# Determination of the biaxial strain in the (001) plane that gave TiCoF6 (P4/mmm) the wanted strain normal to the plane

The objective was a strain normal to the plane of -0.141 % (tolerance 0.030 %) for TiCoF6 (P4/mmm), adjusted through the biaxial strain in the (001) plane. Runs were done in GPAW with PBEsol. The available runs covered -1.6, -0.8, +0.8 and +1.6 %, and nothing in between or beyond.

The search started at +1.6 %, which gave -0.306 %. The last result was too low. The next setting, +0.8 %, was chosen on the side indicated by the fact that a crystal that is stretched in a plane usually gets thinner across it. It gave -0.159 %. This satisfied the target value, -0.141 %, within the tolerance. The search was stopped after two runs.